Here we go through 11 crystals of space group P2_1/c, calculating the transverse speed of sound of one at a time with SevenNet-0 in SevenNet, until one reaches 2.821 km/s within 0.070 km/s. Earlier calculations give the mean nearest-neighbour distance for every candidate, as listed here.

```
candidate  mean nearest-neighbour distance (Å)
NbRuO4                                    2.04
GeSnN2                                    1.93
MgGeN2                                    1.92
Y2TiNiO6                                  2.04
ScTaO4                                    1.97
HfO2                                      2.09
TaNbO4                                    2.03
SrLa2SnO6                                 2.20
TaRuO4                                    2.01
Ag2Te                                     2.92
MgCoTe4                                   2.65
```

Among crystals of space group P2_1/c, a larger mean nearest-neighbour distance has in earlier results mostly gone with a lower transverse speed of sound, and we use this to pick the next candidate. For MgGeN2, the first candidate, the transverse speed of sound is 3.854 km/s. Too high, so we pick a larger mean nearest-neighbour distance. For SrLa2SnO6, with 2.20 Å, we get 2.587 km/s. A linear estimate from the last two results places the target near a mean nearest-neighbour distance of 2.15 Å. The closest remaining candidate is HfO2, with 2.09 Å. It gives 3.005 km/s. We did not find the crystal we were looking for. The results and the guiding rule narrow the mean nearest-neighbour distance down to the range from 2.09 Å to 2.20 Å, yet no untried candidate on our list sits inside it. Of everything computed, HfO2's value of 3.005 km/s came closest.